**Finding the strain along [010] under uniaxial stress that gives a target volume per atom for Zr2SiPb (Pmn2_1)**

The aim is the strain along [010] under uniaxial stress at which Zr2SiPb (Pmn2_1) has a volume per atom of 21.133 Å³ (tolerance 0.010 Å³). Runs were done with MACE-MPA-0 in MACE. Only -3, -2, -1 and 0 % can be run, and nothing in between.

Starting at -1 % gives 21.321 Å³. The value so far is too high. Since stretching a crystal usually gives it more volume, the next setting to try is -2 %, which gives 21.223 Å³. A straight line through the last two runs hits the target at about -2.9 %. The nearest available setting is -3 %, which gives 21.133 Å³. The target was 21.133 Å³, and this result is within the tolerance, which ends the search.